There are 11 crystals that contain sodium. We need one with a Fermi velocity of 5.4 ×10⁵ m/s within 0.2 ×10⁵ m/s. Each candidate is run separately with PBE in GPAW.

The search starts from the known mean atomic mass of each crystal, listed here.

```
candidate              mean atomic mass (u)
NaCdO2 (P4/mmm)                       41.85
NaLiHg (P-6m2)                        76.84
NaScSn (half-Heusler)                 62.22
NaLi2Pb (Heusler)                     61.02
NaIn (CsCl type)                      68.91
NaInS (P4/mmm)                        56.62
KNaAu2 (P4/mmm)                      114.01
NaInO (P4/mmm)                        51.27
Na2InTl (F-43m)                       91.30
NaS (CsCl type)                       27.52
NaIn2 (P6/mmm)                        84.21
```

In earlier results for crystals that contain sodium, mean atomic mass and Fermi velocity mostly rise together. A higher mean atomic mass points to a higher Fermi velocity. The next candidate is picked on that basis.

Run 1 is NaIn. The Fermi velocity comes out at 10.5 ×10⁵ m/s. Above target. Next candidate: NaCdO2, whose mean atomic mass is lower at 41.85 u. Result: 1.8 ×10⁵ m/s. A linear estimate puts the target at about 53.05 u in mean atomic mass. The nearest candidate left is NaInO, with 51.27 u. Result: 5.3 ×10⁵ m/s. This is the crystal in question, and the search is done.